Finding the pressure that gives KLiTa2O6 (R32) a chosen band gap

Goal: find the pressure at which the band gap of KLiTa2O6 (R32) equals 4.444 eV to within 0.009 eV. Method: HSE06@PBE calculations in GPAW 26.7.0. All structures had first been relaxed with PBEsol. The properties were then calculated with another method. The available settings are 0, 2, 4 and 8 GPa. Values between them cannot be run.

The first setting tried is 0 GPa, which gives 4.376 eV.

The result of the first run, made at the edge of the range of settings, was below the target. This leaves settings on one side only. Of these, 2 GPa is run next, with the result 4.428 eV.

The last step went the right way but not far enough. The next run is further on, at 8 GPa. It gives 4.541 eV.

We know the target lies between the results for 2 GPa and 8 GPa, so we run at 4 GPa in between. It gives 4.472 eV.

Here the search stops without success. The closest result is 4.428 eV, from 2 GPa. It is one of two neighbouring settings, 2 GPa and 4 GPa, whose results lie on either side of the target of 4.444 eV. Neither is within the tolerance. A straight line between these two results meets the target at about 2.7 GPa.